Among 14 crystals of space group P2_1/m, we look for one with a mean nearest-neighbour distance of 2.36 Å within 0.03 Å, calculating candidates one at a time with r2SCAN in VASP.

The known mean atomic mass of the candidates is as follows:

| candidate | mean atomic mass (u) |
|---|---|
| Si5Sn | 43 |
| YIn3N4 | 61 |
| ZrSi2N4 | 29 |
| HfTiSiGe | 82 |
| CdPb3Te2Se2 | 143 |
| CoPt3Si4 | 95 |
| Hf2N2O | 80 |
| NaHS | 19 |
| PdPtSiGe | 101 |
| YHO2 | 30 |
| Sc3BN4 | 25 |
| HfSn2N4 | 67 |
| GeSn2P4 | 62 |
| HfTiSe4 | 90 |

For crystals of space group P2_1/m, earlier results indicate that the mean nearest-neighbour distance is mostly larger where the mean atomic mass is higher. This guides the choice. For the first candidate, NaHS, the mean nearest-neighbour distance is 1.77 Å. A higher mean atomic mass should raise the result, so HfSn2N4 (67 u) is calculated next, giving 2.04 Å. Too low. The next candidate has a higher mean atomic mass: CoPt3Si4, at 95 u, gives 2.36 Å. It is thus the crystal sought, identified after three runs.